**Band gap among crystals that contain cadmium**

Using PBEsol in SIESTA, we calculate the band gap of 10 crystals that contain cadmium one by one until we find a band gap of 1.47 eV within 0.10 eV. Each crystal structure was first relaxed with PBE, and the calculations started from these geometries.

The table lists the mean atomic mass of the candidates, which is known in advance.

```
candidate,structure,mean atomic mass (u)
MgAl4CdO8,F-43m,27
Mg8ZnCdO10,C2/m,27
Zn4CdSeS4,R3m,58
MgCdSe2,P6_3mc,74
MnCdAsI,P3m1,92
CaZnCd2O4,P3m1,49
ZnCdTe2,Pmm2,108
ZnCdCu2O4,Cm,46
Cd2SiO4,I-42d,45
Mg2ZnCdO4,Cm,36
```

In earlier work on crystals that contain cadmium, crystals with a higher mean atomic mass mostly had a smaller band gap. We rely on this trend, within crystals that contain cadmium, to pick the next candidate.

We start with MgAl4CdO8 and obtain 3.43 eV. That is too high, so the next candidate has a higher mean atomic mass: MgCdSe2, with 74 u. It gives 1.28 eV. With the value too low, the next choice is Zn4CdSeS4, which has a lower mean atomic mass of 58 u and gives 0.73 eV. This is a step in the wrong direction: Zn4CdSeS4 moved away from the target even though the mean atomic mass suggested otherwise. We carry on. As the value falls short of the target, the next candidate is chosen with a lower mean atomic mass. This is Cd2SiO4 (45 u), which yields 1.53 eV. The answer is Cd2SiO4: its result, 1.53 eV, meets the target. In total, four runs were needed.